### Search among crystals of space group Cmmm for a given density of states near the Fermi level

This experiment searches 12 crystals of space group Cmmm for a density of states near the Fermi level of 0.268 states/eV per atom, with a tolerance of 0.040 states/eV per atom. The density of states near the Fermi level of each candidate is obtained separately with r2SCAN+rVV10 in VASP. Structural relaxation preceded these calculations and was done with PBEsol.

For each candidate the mean atomic mass is known in advance. The table gives these values.

| candidate | mean atomic mass (u) |
|---|---|
| CuRu | 82.3 |
| GdCoNi4 | 75.2 |
| HfTi2CrN4 | 47.8 |
| AgIr | 150.0 |
| TiW | 115.9 |
| Co2NiPt | 92.9 |
| AlAg | 67.4 |
| NbVSe4 | 76.6 |
| CuIr | 127.9 |
| VWSi4 | 57.9 |
| La3Pb7 | 186.7 |
| La3Ge7 | 92.5 |

Among crystals of space group Cmmm, earlier calculations indicate that a higher mean atomic mass usually goes with a higher density of states near the Fermi level, and the search is guided accordingly.

1. First to be calculated is NbVSe4, with 0.519 states/eV per atom.
2. This is too high, so a crystal with a lower mean atomic mass is taken next: VWSi4, with 57.9 u. It gives 0.305 states/eV per atom.

The result matches the target of 0.268 states/eV per atom, so this crystal is the one looked for, found after two runs.